## Reaching a chosen volume per atom in Nb2AsP (Cm) by adjusting strain along [001] under uniaxial stress

At which strain along [001] under uniaxial stress does the volume per atom of Nb2AsP (Cm) reach 17.206 Å³, within 0.010 Å³? To answer this, calculations with SevenNet-0 in SevenNet are run at several settings. In answering it, we can draw only on calculations at -1.5, 0, +1.5 and +3 %, the settings at which runs are possible.

The first run, at 0 %, gives 17.167 Å³.

The result up to this point is too low. It is known that stretching a crystal usually gives it more volume, so the setting has to be shifted accordingly, and with +1.5 % the calculation gives 17.240 Å³.

The search ends without a suitable setting. The results for the neighbouring settings 0 % and +1.5 % lie on either side of the target of 17.206 Å³, but neither falls within the tolerance. The closer of the two is +1.5 %, with 17.240 Å³, and a straight line between the two results would reach the target at about +0.8 %.